This entry documents a search for the biaxial strain in the (10-10) plane at which Zr5HfN6 (P-6m2) attains a volume per atom of 12.23 Å³ (tolerance 0.03 Å³), using PET-OMat-S in UPET. Calculations are available only at the following settings: -1, 0, +1 and +2 %.

Starting at +2 %, the value obtained is 12.42 Å³. As stretching a crystal usually gives it more volume, and the value obtained so far was too high, the search continued with 0 %. The result was 12.08 Å³. From the last two points, a linear estimate puts the target at roughly +0.9 %. The nearest setting is +1 %, where the result is 12.25 Å³. As the result falls within the tolerance, the search is complete.